The study seeks the strain along [100] under uniaxial stress at which WMo3 (P2/m) has a volume per atom of 16.00 Å³, within 0.01 Å³. We run EAM in LAMMPS to find it. Runs are available at 0, +1.5, +3 and +4.5 % and at no other setting.

We start at 0 % and obtain 15.75 Å³. With the value too low, the study turns to the side that the physics favours, because stretching a crystal usually gives it more volume. It runs +3 % and obtains 15.92 Å³. The last two runs define a straight line that hits the target at about +4.4 %. We calculate at the nearest available setting, +4.5 %, which gives 16.00 Å³. This falls inside the tolerance, and no further run is needed.